This record addresses the following question: at which biaxial strain in the (001) plane does the strain normal to the plane of AlRu (CsCl type) reach −2.0 %, within 0.2 %? The answer is determined by calculations with r2SCAN in VASP 6.6.1. The search is restricted to the computed settings, namely -2.4, -1.2, +1.2 and +2.4 %.

The first run, at −2.4 %, gives 2.3 %. As a crystal that is stretched in a plane usually gets thinner across it, and the value obtained so far was too high, the search continued with −1.2 %. The result was 1.1 %. A straight line through the last two runs reaches the target at about +1.9 %. The nearest available setting is +2.4 %, which gives −2.0 %. The search therefore ends, having required three runs in total.